**Selection from films with (010) faces by electron affinity**

Here the question is which of 14 films with (010) faces reaches an electron affinity of 2.22 eV within 0.10 eV, answered by calculating one candidate at a time with HSE06@PBE in GPAW 26.7.0. For every crystal, the structure entering these calculations had first been relaxed with PBE.

Listed below is the band gap for each candidate, as known from earlier calculations.

```
candidate         crystal structure    film  band gap (eV)
CaMgF4(010)                    Cmmm   7.1 Å            8.2
AlIn2As2P(010)                   Cm   4.2 Å            2.5
Zn3Be3Se2S4(010)                 Cm   5.6 Å            3.3
Na3Ag2F5(010)                  Immm   7.3 Å            3.4
In2O3(010)                     Pbcn   5.6 Å            1.9
MgSiSb2(010)                 Pna2_1   4.5 Å            1.4
TaNO(010)                    P2_1/c  10.1 Å            1.7
Li2ZrO3(010)                   C2/c   9.1 Å            4.9
SiO2(010)                    Pna2_1  10.7 Å            5.6
Au2S3(010)                     Fdd2   7.2 Å            1.0
MgZn2O3(010)                   Imm2   4.9 Å            3.5
GaInS3(010)                      Cm   7.7 Å            2.9
Ga3As2P(010)                   Imm2  12.0 Å            1.7
Ga2InN3(010)                     Cm  10.0 Å            1.7
```

Among films with (010) faces, a larger band gap has mostly gone with a smaller electron affinity in earlier results, and the choice of candidates follows this trend.

To begin, SiO2(010) is taken, giving an electron affinity of 3.90 eV. As the value is above the target, CaMgF4(010) is chosen next for its larger band gap of 8.2 eV, and it gives 2.20 eV. This matches 2.22 eV within the tolerance, and the search ends with this crystal.